Task: determine the pressure for which the mean nearest-neighbour distance of Sc2ZnSiO6 (I4/m) equals 1.831 Å to within 0.001 Å, using LDA calculations in the unnamed code. We may carry out runs at 0, 2, 4 and 8 GPa and at no intermediate or additional settings.

Starting at 0 GPa, the calculation gives 1.835 Å.

The value so far is too high. Since pressure usually brings the atoms closer together, the next setting to try is 4 GPa, which gives 1.828 Å.

Linearly, the target would lie at about 2.3 GPa. The closest setting available is 2 GPa. It gives 1.831 Å.

This is within the tolerance of the target, so the search ends here.